Which of 13 crystals of three elements reaches a minimum direct gap of 2.24 eV, within 0.10 eV? To answer this, I computed the minimum direct gap of one candidate at a time with r2SCAN in VASP 6.6.1. The crystal structures were relaxed beforehand with PBE.

The table below gives the known mean atomic mass of every candidate.

```
candidate                  mean atomic mass (u)
Y2Te2O (P-6m2)                               90
Ge2N2O (Imm2)                                38
K2SnBr6 (P4/mnc)                             75
Si3Ge3N8 (R3)                                30
Ga2PbO4 (Ama2)                               59
Cd2SiO4 (I4/mmm)                             45
CsNbO3 (Amm2)                                55
CsNbO3 (cubic perovskite)                    55
GaAl3N4 (Cm)                                 26
Cd2TeSe (R3m)                               108
Ru4SiGe3 (R3)                                81
Al2GaP3 (Imm2)                               36
ZnCdO2 (P-6m2)                               52
```

Earlier results for crystals of three elements show that those with a higher mean atomic mass mostly have a smaller minimum direct gap. I used this trend to guide the choice of candidates.

The search opened with Si3Ge3N8, which yielded 3.41 eV.

The value exceeds the target. I therefore chose a candidate with a higher mean atomic mass, namely Cd2SiO4 (45 u), and obtained 2.30 eV.

This matches the target of 2.24 eV within the tolerance, so the search ended here after two runs.